Calculations with MS0 in VASP were used to determine at which share of P replaced by As the lattice parameter c of MoP (WC type) came to 3.272 Å, within 0.007 Å. Only the settings 0, 33.3, 66.7 and 100 % were available for the runs.

The search began at 0 %, which gave 3.185 Å. Since the first run was at the limit of the range and gave too low a value, every remaining candidate lay on one side of it. The following run used 66.7 % and returned 3.276 Å. The result lay within the tolerance of the target, so the search for 3.272 Å was complete after two runs.